The share of Mg replaced by Zn that gives MgO (rock salt) a chosen density

The search varies the share of Mg replaced by Zn until the density of MgO (rock salt) matches 4.81 g/cm³ within 0.20 g/cm³, using r2SCAN in the unnamed code. Only the settings 0, 25, 50, 75 and 100 % are available for this search.

The search begins at 50 %, which yields 5.30 g/cm³. That exceeds the target. To learn which way to go, a second run at 0 % follows and returns 3.60 g/cm³. A straight line through the two latest results meets the target near 36 %. The closest available setting is 25 %, which gives 4.46 g/cm³. Between the neighbouring settings 25 % and 50 % the result passes 4.81 g/cm³, yet neither setting reaches the tolerance. The search reports 25 % as the closest, with 4.46 g/cm³, and estimates from a straight line that the target lies at about 35 %.